**Finding a band gap match among crystals of three elements**

This search looks for a crystal among 9 crystals of three elements whose band gap comes to 3.582 eV, to within 0.200 eV. Each is calculated in turn with RPBE in GPAW 26.7.0. These calculations start from structures relaxed with PBE. Known mean atomic mass for each candidate:

\begin{tabular}{lr}
\hline
candidate & mean atomic mass (u) \\
\hline
Al3InO6 (R3) & 29 \\
Ta3Al3N8 (R-3m) & 53 \\
SiGeO4 (P6\_3) & 27 \\
ZrSiC2 (P3m1) & 36 \\
In3Ag4Sn (Pmm2) & 112 \\
CsAsF6 (R-3) & 40 \\
Ga4Sb3As (P-43m) & 90 \\
VMo2Si6 (Fmmm) & 46 \\
GaInP2 (P-4m2) & 62 \\
\hline
\end{tabular}

Among crystals of three elements, earlier results link a higher mean atomic mass to a smaller band gap in most cases. The search uses this to pick the next candidate.

First candidate: GaInP2. Band gap: 0.905 eV. The result is below target, so SiGeO4, with a lower mean atomic mass of 27 u, is next. It gives 4.297 eV. Straight-line estimate for mean atomic mass: 34 u. Of the remaining crystals, ZrSiC2 (36 u) comes closest. Result 0.480 eV. From a linear estimate, the target lies at a mean atomic mass of about 29 u. Al3InO6 has 29 u and yields 3.598 eV. Target met. This crystal ends the search after four runs.